The pressure at which Sr2AlBiO6 (Fm-3m) reaches the density I was after

Using r2SCAN in VASP, I looked for the pressure at which the density of Sr2AlBiO6 (Fm-3m) equals 6.695 g/cm³ to within 0.020 g/cm³. Only the following settings could be computed: 0, 3, 6 and 9 GPa.

The first calculation, at 3 GPa, comes out at 6.820 g/cm³. So far the value was too high. It is well established that pressure raises the density, so the next setting to try was 0 GPa, and it gave 6.695 g/cm³. This falls within the tolerance, and I stopped there.